Here we search among crystals. There are 9 crystals that contain selenium to choose from. We want a band gap of 2.20 eV (within 0.06 eV). Each calculation uses GPAW with rSCAN and covers one candidate. A note on structures. These were relaxed with PBEsol before the calculations here. The mean atomic mass needs no new calculation. Here are the known values for all candidates.

```
candidate         mean atomic mass (u)
Be4TeSe3 (P-43m)                  50.1
TaInSe2 (P-6m2)                  113.4
GaInSe2 (Pmn2_1)                  85.6
Zn6SeS5 (P3m1)                    52.6
CsInSe2 (I4/mcm)                 101.4
ZnCd2SeS2 (Imm2)                  72.2
Cd2HgSeS2 (Imm2)                  94.8
Mg3ZnSe4 (C2/m)                   56.8
AlGaIn2Se6 (Cm)                   80.0
```

We can use a trend seen in crystals that contain selenium. Those with a higher mean atomic mass mostly have a smaller band gap.

Our first calculation is for Be4TeSe3. It gives 2.42 eV. Above the target, so the next candidate should have a higher mean atomic mass. Mg3ZnSe4, at 56.8 u, gives 1.40 eV. Fit a straight line to the last two points. The target falls at a mean atomic mass of roughly 51.5 u. We pick Zn6SeS5 (52.6 u), the nearest one left. We get 2.23 eV. This crystal is the one we were looking for.